Calculations with PBE+D3(BJ) in GPAW show at which biaxial strain in the (0001) plane the mean nearest-neighbour distance of VMoSeS3 (P3m1) comes to 2.3856 Å, within 0.0010 Å. The calculations can be done at -3.6, -2.4, -1.2 and 0 % only.

The first run, at 0 %, gives 2.3945 Å.

The current result is too high. Because stretching a crystal usually moves its atoms apart, the search turned to -1.2 %, which gave 2.3857 Å. This is within the tolerance, and the search ends.